Which of 9 crystals that contain antimony has a minimum direct gap of 2.16 eV, to within 0.10 eV? To answer this, the minimum direct gap is calculated for individual candidates in turn, using HSE06@PBE in GPAW 26.7.0. Prior to these calculations, all structures were relaxed with PBEsol.

The table below lists the known mean atomic mass for each candidate.

```
candidate          mean atomic mass (u)
Li2NbSbO6 (P4/m)                     32
Sr2BiSbO6 (C2/m)                     60
Al2Ga3Sb4As (Cm)                     83
Al2SbAs (P-4m2)                      63
Al4SbAs2P (P-42m)                    51
Mg4Sb2O (I4/mmm)                     51
Ca4SbPO (I4mm)                       47
Cs3Sb2Cl9 (P321)                     69
AlIn2Sb3 (Cm)                       104
```

Within crystals that contain antimony, earlier results show a smaller minimum direct gap for most of those with a higher mean atomic mass. This serves as a guide in choosing among the candidates.

1. The first candidate is Mg4Sb2O, whose minimum direct gap comes out as 1.39 eV.
2. Since the result falls short of the target, the next candidate should have a lower mean atomic mass. This is Li2NbSbO6 (32 u), which gives 4.18 eV.
3. A linear estimate from the last two results places the target near a mean atomic mass of 46 u. The closest remaining candidate is Ca4SbPO, at 47 u. Its result is 2.18 eV.

The search is therefore complete, with this crystal as the result after three runs.